Using PBEsol in VASP, calculate the ionisation energy of 9 films with (100) faces one by one until one comes to 3.2 eV within 0.1 eV.

Band gap for each candidate, from earlier calculations:

| candidate | crystal structure | film | band gap (eV) |
|---|---|---|---|
| MgCd4Se5(100) | I-4m2 | 8.6 Å | 1.54 |
| Ga2InSb3(100) | I-4m2 | 8.9 Å | 0.46 |
| Zn3Hg2Te5(100) | I-4m2 | 4.4 Å | 1.48 |
| Sr2ZnAsP(100) | Cmc2_1 | 8.4 Å | 0.60 |
| Ti2O3(100) | Pnma | 3.9 Å | 0.36 |
| K2MgCl4(100) | I4/mmm | 12.3 Å | 4.41 |
| MgZn2O3(100) | Cmc2_1 | 14.6 Å | 1.72 |
| SrCaO4(100) | I422 | 9.7 Å | 2.42 |
| NaN3(100) | C2/m | 8.9 Å | 4.08 |

Guide for the search: among films with (100) faces, the band gap and the ionisation energy have mostly risen together in earlier results, a larger band gap going with a higher ionisation energy. Run 1: NaN3(100), with an ionisation energy of 5.6 eV. Result above target. Next candidate Sr2ZnAsP(100), whose band gap of 0.60 eV is smaller. It gives 3.2 eV. This is the crystal sought (target 3.2 eV). Search stopped after two runs.